Finding the biaxial strain in the (001) plane that gives HgH4C4N2Cl2 (C2/m) the effective electron mass we want

Suppose we want the effective electron mass of HgH4C4N2Cl2 (C2/m) to be 2.29 mₑ, give or take 0.02 mₑ. What biaxial strain in the (001) plane is needed? Calculations with PBE+D3(BJ), using SIESTA 5.4.2, will tell us. Runs are possible at -1.6, -0.8, 0, +0.8 and +1.6 %, and at no other settings in between or beyond these.

Starting at 0 %, we obtain 2.19 mₑ. We are below the target, and we cannot tell from one result which way to go. A run at -1.6 % gives 2.04 mₑ.

If we draw a straight line through the last two results, it meets the target at roughly +1.07 %. We therefore run at +0.8 %, the closest available setting, and get 2.29 mₑ. This lies within the tolerance, so the search is finished after three runs.